**Finding the biaxial strain in the (0001) plane at which ZnBeTeSe (P3m1) reaches a target volume per atom**

The task is set for ZnBeTeSe (P3m1). At which biaxial strain in the (0001) plane does its volume per atom come to 22.88 Å³, within 0.06 Å³? Calculations with PBE in VASP 6.6.1 are used to answer this. Calculations can be carried out at -1.5, -0.75, 0, +0.75 and +1.5 %, and at no other settings.

At 0 %, a first value of 23.17 Å³ is obtained. -1.5 % is chosen next. The reason is that the current value is too high and stretching a crystal usually gives it more volume. The run at -1.5 % gives 22.62 Å³. The target is placed at about -0.79 % by a straight line through the last two runs. The run at -0.75 %, the nearest setting, gives 22.89 Å³. The tolerance is met, so no further runs are needed.

All runs described above are listed below in the order in which they were made.

\begin{tabular}{lr}
\hline
strain (\%) & volume per atom (Å³) \\
\hline
0 & 23.17 \\
-1.5 & 22.62 \\
-0.75 & 22.89 \\
\hline
\end{tabular}